Here we search 11 crystals that contain scandium for a mean nearest-neighbour distance of 2.4496 Å, to within 0.0200 Å. Each candidate is calculated in turn with PET-OMat-S+D3(BJ), using UPET 0.3.1.

Here is the mean atomic mass of every candidate, which is known beforehand.

```
candidate            mean atomic mass (u)
Sc2SeS2 (P-3m1)                        47
ScGa3O6 (Cm)                           35
CsRbScTlCl6 (F-43m)                    68
ScAl2Ga2InN6 (Cm)                      36
Sc3AlN4 (Amm2)                         27
Sc6AlInN8 (Pmmm)                       33
MgSc2Se4 (R-3m)                        61
Sc2O3 (P-3m1)                          28
Sc2InN3 (Immm)                         41
ScInO3 (P6_3/mmc)                      42
Li2Sc2TeSe3 (R3m)                      59
```

Previous results for crystals that contain scandium point to a simple pattern. Where the mean atomic mass is higher, the mean nearest-neighbour distance is mostly larger as well, and the search follows that.

The search opens with ScInO3, and the result is 2.1200 Å.

That is too low, so a crystal with a higher mean atomic mass is next: Li2Sc2TeSe3, whose mean atomic mass is 59 u. It gives 2.5541 Å.

Too high, so the next pick has a lower mean atomic mass. That is Sc2SeS2, at 47 u, and it comes out at 2.4535 Å.

This is the crystal we were looking for, found after three runs.